### Screening aluminium-doped crystals that contain arsenic for a given substitution energy

This section searches 15 aluminium-doped crystals that contain arsenic for a crystal with a substitution energy of 1.360 eV, allowing a deviation of 0.080 eV. Calculations with PBE in VASP are carried out for one candidate after another.

Values of the distance to the site's neighbours for the candidates are known from earlier calculations and are collected below.

| candidate | crystal structure | defect | mean distance to neighbours (Å) |
|---|---|---|---|
| ZnGeAsP | R3m | Al-doped, cell of 28 atoms | 2.4282 |
| KMgAs | P4/nmm | Al-doped, cell of 24 atoms | 2.6600 |
| GaIn2SbAs2 | P3m1 | Al-doped, cell of 24 atoms | 2.6396 |
| ZnSnAsP | Pmm2 | Al-doped, cell of 32 atoms | 2.4529 |
| Mg2CdAsP | P3m1 | Al-doped, cell of 30 atoms | 2.4860 |
| GaIn2Sb2As | P3m1 | Al-doped, cell of 24 atoms | 2.6109 |
| Ga6AsP5 | R3 | Al-doped, cell of 24 atoms | 2.3897 |
| Be2SiGeAs4 | I-4 | Al-doped, cell of 40 atoms | 2.4554 |
| CuAsS | Pnma | Al-doped, cell of 24 atoms | 2.4480 |
| MoSiAs | P4/nmm | Al-doped, cell of 24 atoms | 2.5764 |
| InAs | zinc blende | Al-doped, cell of 32 atoms | 2.5159 |
| CdSiAs2 | I-42d | Al-doped, cell of 32 atoms | 2.5362 |
| MgSnAs2 | I-42d | Al-doped, cell of 32 atoms | 2.4903 |
| V6SiAs | Pm-3 | Al-doped, cell of 32 atoms | 2.6712 |
| In4AsP3 | R3m | Al-doped, cell of 32 atoms | 2.4428 |

The choice is guided by earlier results for aluminium-doped crystals that contain arsenic, in which a larger distance to the site's neighbours was mostly accompanied by a higher substitution energy.

1. The first candidate is Al-doped InAs, whose substitution energy comes out as -0.398 eV.
2. The value falls short of the target. The next choice is Al-doped V6SiAs, which has a larger distance to the site's neighbours of 2.6712 Å, and the calculation gives 1.421 eV.

This is close enough to the target of 1.360 eV, and the search among the crystals ends here.